# A crystal with the wanted electron affinity among films with (010) faces

Which of 13 films with (010) faces has an electron affinity of 3.9 eV, within 0.1 eV? We calculate the electron affinity for one candidate at a time, with PBE0@PBE in GPAW. The structures used here had been relaxed with PBEsol. The table lists the band gap of each candidate as obtained in earlier calculations.

\begin{tabular}{lrrr}
\hline
candidate & crystal structure & film & band gap (eV) \\
\hline
LiGaS2(010) & Pna2\_1 & 7.9 Å & 4.79 \\
Zn2Cd2TeSe3(010) & Cm & 4.2 Å & 3.97 \\
MgGeN2(010) & Pna2\_1 & 6.6 Å & 4.00 \\
LiAsSe2(010) & Cc & 10.8 Å & 2.09 \\
BiSbTe2S(010) & Pm & 14.7 Å & 1.51 \\
Ca2ZrSnS6(010) & P2\_1/c & 3.5 Å & 2.82 \\
SiGe(010) & Cm & 7.9 Å, H-capped & 2.49 \\
Ta2O5(010) & Pmmn & 6.5 Å & 4.46 \\
AlGa2AsP2(010) & Imm2 & 7.8 Å & 2.51 \\
LaYO3(010) & P2\_1/m & 7.5 Å & 5.03 \\
ZrO2(010) & Pnma & 5.1 Å & 5.99 \\
Li4TaAlO6(010) & Amm2 & 10.3 Å & 5.95 \\
ZrS2(010) & P2\_1/c & 9.5 Å & 2.43 \\
\hline
\end{tabular}

Among films with (010) faces, a larger band gap has mostly gone with a smaller electron affinity in earlier results, and the choice follows this.

1. Run 1, ZrS2(010): 2.5 eV.
2. Since the value is too low, we pick BiSbTe2S(010), whose band gap is smaller at 1.51 eV. The result is 3.9 eV.

The target of 3.9 eV is met, and the search ends with this crystal.